At what biaxial strain in the (001) plane does the band gap of GaBP2 (P-4m2) reach 0.380 eV, to within 0.020 eV? In this example we answer that question with PBEsol calculations in Quantum ESPRESSO 7.5. Only the following settings are available for the runs: 0, +1, +2 and +3 %.

The first run, at 0 %, gives 0.229 eV.

Our first run sat at one end of the range of settings, and the value it gave was too low. The only way forward is towards the other end, so we try +2 % next and obtain 0.526 eV.

The last two runs define a straight line, which crosses the target near +1.0 %. The closest setting on offer is +1 %. It gives 0.379 eV.

That is close enough to the target of 0.380 eV, and we can stop.